At which strain along [0001] under uniaxial stress does the density of states near the Fermi level of CoPtO2 (R-3m) reach 0.131 states/eV per atom, within 0.006 states/eV per atom? Calculations with rSCAN in VASP 6.6.1 answer this. We take the structures as relaxed with r2SCAN and do not relax them again. Each candidate setting must come from this list: -1.5, 0, +1.5 and +3 %.

A first calculation at +1.5 % yields 0.168 states/eV per atom. We are above the target but cannot yet tell which way to move, so the next run uses 0 % and returns 0.128 states/eV per atom. This one is within the tolerance, and the search finishes. Between the runs, an interpolation puts the exact target of 0.131 states/eV per atom at about +0.11 %.